Goal: among 12 crystals that contain phosphorus, find one with a longitudinal speed of sound of 4.078 km/s (tolerance 0.100 km/s). Each candidate is calculated separately in GPAW 26.7.0 at the r2SCAN level. From previous calculations, the volume per atom of each candidate is listed below.

| candidate | structure | volume per atom (Å³) |
|---|---|---|
| In2SbP | P-4m2 | 30.027 |
| Al3SbP2 | P3m1 | 23.273 |
| ZrCoP | half-Heusler | 15.242 |
| AlGaInP3 | P3m1 | 22.196 |
| PtP2 | Pa-3 | 15.669 |
| InP | zinc blende | 25.661 |
| BP | wurtzite | 11.683 |
| LiLaCdP2 | Pmmm | 20.046 |
| Al4SbP3 | P-43m | 22.561 |
| Al4SbAsP2 | P-42m | 23.177 |
| Al3Ga3As5P | P3m1 | 22.508 |
| NaSnP | P6_3mc | 25.523 |

For crystals that contain phosphorus, earlier results link a larger volume per atom with a lower longitudinal speed of sound in most cases. Candidates are picked with this in mind.

For AlGaInP3, taken first, the longitudinal speed of sound is 6.113 km/s.

The result is above target. Next comes NaSnP, whose volume per atom is larger at 25.523 Å³, and it gives 4.122 km/s.

Close enough to 4.078 km/s, so this crystal is the answer. Stopped after two runs.